At what biaxial strain in the plane normal to [001] does the pressure of BaS (rock salt) reach -1.6 GPa, within 0.1 GPa? We answer this with PBEsol calculations in the unnamed code. We can carry out calculations at -2.5, -2, -1.5, -1, -0.5, +0.5, +1, +1.5, +2, +2.5 and +3 %, and at no other settings.

We started at -1.5 %, which gives 1.3 GPa.

The current value is too high. As stretching a crystal lowers the pressure in it, +0.5 % is the sensible next step, and it gives -0.4 GPa.

From the last two runs, a linear estimate gives roughly +1.91 %. The run at +2 %, the closest available, yields -1.3 GPa.

A straight line through the last two runs reaches the target at about +2.50 %. The nearest available setting is +2.5 %, which gives -1.6 GPa.

Close enough to -1.6 GPa, so the search is complete.